### Finding the share of In replaced by Al that gives In2HgSe4 (I-4) a chosen density

At which share of In replaced by Al does the density of In2HgSe4 (I-4) reach 5.992 g/cm³, within 0.050 g/cm³? This section answers the question with PBEsol calculations in VASP. The runs can only be made at the following settings: 0, 25, 50, 75 and 100 %.

At 75 %, the first run gives a value of 5.615 g/cm³. That is too low. To find out which way to move, a second run at 25 % is needed. It gives 6.013 g/cm³. Since this is close enough to 5.992 g/cm³, the search is complete.